## Finding the strain along [100] under uniaxial stress that gives Ni2Si (Pnma) a target volume per atom

This workflow looks for the strain along [100] under uniaxial stress that brings the volume per atom of Ni2Si (Pnma) to 11.072 Å³, with a tolerance of 0.006 Å³. The calculations use PET-OMat-S in UPET. Calculations are possible at 0, +1, +2 and +3 %. Settings in between these values are not covered.

Starting at 0 %, the calculation returns 10.952 Å³.

So far the value is too low. It is known that stretching a crystal usually gives it more volume, and this points to +1 % as the next setting. The run there returns 10.994 Å³.

A linear estimate from the last two results places the target near +2.9 %. The next run is therefore at +3 %, the closest setting available, and it gives 11.076 Å³.

That is close enough to the target of 11.072 Å³, and the search stops after three runs.